Using Quantum ESPRESSO with PBEsol, candidates from 12 crystals that contain boron are calculated one by one until one has an effective electron mass of 0.35 mₑ within 0.02 mₑ. Structures used here were relaxed beforehand with PBE. From earlier calculations, each candidate has a known band gap:

```
candidate           band gap (eV)
GaInBN3 (P3m1)                0.7
B4PN3 (P-43m)                 1.6
BN (wurtzite)                 5.0
BaScAlB2O7 (R3)               4.5
InBN2 (P3m1)                  0.7
Sc2InBN4 (P3m1)               1.0
K2ZrAlBO6 (R3m)               3.4
InBN2 (R3m)                   0.8
Al6GaInB4As12 (P1)            0.4
B2PN (P3m1)                   0.3
YGaBN3 (P3m1)                 1.3
LaBO3 (P2_1/m)                4.1
```

Earlier results for crystals that contain boron show that those with a larger band gap mostly have a larger effective electron mass. This guides the choice. The first candidate is InBN2 (R3m), and its effective electron mass comes out as 0.15 mₑ. Below target, so the search moves to a larger band gap: B4PN3 at 1.6 eV gives 0.35 mₑ. This is the crystal that was looked for. It meets 0.35 mₑ, and the search needed two runs.